At which biaxial strain in the (001) plane does the band gap of Si2GeO6 (C2) reach 6.727 eV, within 0.007 eV? We answer this with HSE06@PBE calculations in GPAW. Before these calculations, we relax all crystal structures with PBEsol. We can run calculations only at -2, -1, 0, +1 and +2 %.

The first run, at 0 %, gives 6.689 eV.

This is too low, and one run does not show which way to move, so the second run goes to +1 %. It gives 6.653 eV.

The last two runs, joined by a straight line, point to roughly -1.1 %. At -1 %, the nearest available setting, the result is 6.723 eV.

This value falls within the tolerance, and the search concludes.